Goal: find the biaxial strain in the (010) plane at which the volume per atom of Si3Ge5 (Pm) reaches 22.1 Å³, within 0.1 Å³. Calculations with PET-MAD-S 1.6 in UPET. Runs are possible only at -1, 0, +1 and +2 %.

First run at 0 % gives 21.8 Å³.

As stretching a crystal usually gives it more volume, a value that is too low calls for a step toward +1 %. That run gives 22.1 Å³.

This is within tolerance of the target, so the search ends.